Screening films with (11-20) faces for a target ionisation energy

This search looked for a crystal among 9 films with (11-20) faces whose ionisation energy was 5.9 eV to within 0.1 eV. Each candidate was calculated separately with LDA in CP2K. Earlier calculations had already given band gap for every candidate. These values are listed below.

```
candidate	crystal structure	film	band gap (eV)
YSc2AlN4(11-20)	R3m	4.7 Å	1.16
Hg2TeS(11-20)	R3m	8.8 Å	0.69
CdHgSeS(11-20)	R3m	4.2 Å	1.56
Cd2HgTe2Se(11-20)	P3m1	4.5 Å	1.81
Zn2SeS(11-20)	R3m	5.8 Å	2.02
AlBBiAs(11-20)	R3m	3.9 Å	1.18
CuCl(11-20)	wurtzite	3.7 Å	1.78
ZnCdTe2(11-20)	P3m1	4.4 Å	2.64
Pb3SeS2(11-20)	P-3m1	8.4 Å	1.02
```

Among films with (11-20) faces, a larger band gap had mostly gone with a higher ionisation energy in earlier results, and the choice was guided by this.

Starting with Pb3SeS2(11-20), the result was 4.8 eV. The value was too low. The search moved to a larger band gap with Cd2HgTe2Se(11-20) (1.81 eV), which gave 5.5 eV. To bring the value up toward the target, Zn2SeS(11-20) was taken next for its larger band gap of 2.02 eV. The result was 5.8 eV. Its result lay close enough to the target of 5.9 eV, so this was the crystal that was looked for.